Exercise: matching a volume per atom within a set of crystals of space group I-4m2 that contain oxygen

Using MACE and MACE-MPA-0, the volume per atom of 12 crystals of space group I-4m2 that contain oxygen is calculated candidate by candidate until one reaches 11.037 Å³ within 0.300 Å³.

The candidates, with their known mean atomic mass, are:

```
candidate   mean atomic mass (u)
K2LaNdO4                      53
CeGd2O3                       84
LuScNb2O8                     44
Mg2Cd3O5                      47
TaFeO4                        50
TiSnO4                        38
ZrNbSi2O8                     31
Ag2PdPbO4                     74
ErNbO4                        54
TiNbSiGeO8                    31
ZrHfSiGeO8                    42
ZrTeO                         78
```

For crystals of space group I-4m2 that contain oxygen, a higher mean atomic mass mostly goes with a larger volume per atom, as earlier results show. We use this to choose.

We begin with ZrTeO and obtain 22.067 Å³. Too high, then. Next is ZrNbSi2O8, whose mean atomic mass of 31 u is lower, and it yields 11.110 Å³. With this crystal the search ends after two runs.